The question here is at which strain along [001] under uniaxial stress the volume per atom of ZnBeS2 (P-4m2) comes to 17.176 Å³, to within 0.010 Å³. Calculations with MACE-MPA-0 in MACE are used to find it. The settings open to us are limited to -3.6, -2.4, -1.2 and 0 %, so only these can be considered.

Our starting point is 0 %. There the result is 17.204 Å³.

The result is too high. Physics helps with the next choice here: stretching a crystal usually gives it more volume. Following this, we move to -2.4 %, which gives 17.088 Å³.

With the target between the results at -2.4 % and 0 %, the next setting is -1.2 %, which lies between them. There the value is 17.146 Å³.

No available setting meets the target of 17.176 Å³. It lies between the results for the neighbouring settings -1.2 % and 0 %, yet both miss it by more than the tolerance. The best we can offer is 0 %, which gives 17.204 Å³, and a linear interpolation puts the target at roughly -0.6 %.